# Searching among crystals of four elements for a target bulk modulus

Here the question was which of 12 crystals of four elements reaches a bulk modulus of 57 GPa, to within 6 GPa. The candidates were done one after another with PBEsol in Quantum ESPRESSO 7.5.

From earlier calculations, the volume per atom of each candidate is already known:

| candidate | structure | volume per atom (Å³) |
|---|---|---|
| LiMgPdSn | F-43m | 16.577 |
| MgZnAl4Te8 | F-43m | 27.767 |
| Al2GaSb2As | Imm2 | 26.825 |
| MgZrTlIr | F-43m | 17.959 |
| KLaTi2O6 | P4/mmm | 11.774 |
| Sc2AlInN4 | Cmmm | 10.818 |
| MgZn2SeS2 | I-4m2 | 21.287 |
| BaTaSbO6 | F-43m | 13.978 |
| Li4SiGeO6 | Cm | 10.219 |
| Y4MgZnS8 | F-43m | 23.477 |
| ScV2BrN2 | P-6m2 | 12.614 |
| ScAlGa2O6 | R3 | 9.840 |

The choice is guided by earlier results for crystals of four elements: in those, a larger volume per atom mostly came with a lower bulk modulus. The search begins with Y4MgZnS8. Its bulk modulus is 69 GPa. This is more than the target, which points toward a larger volume per atom. Al2GaSb2As, with 26.825 Å³, gives 58 GPa. This crystal is the answer, since its result is within the tolerance of the target.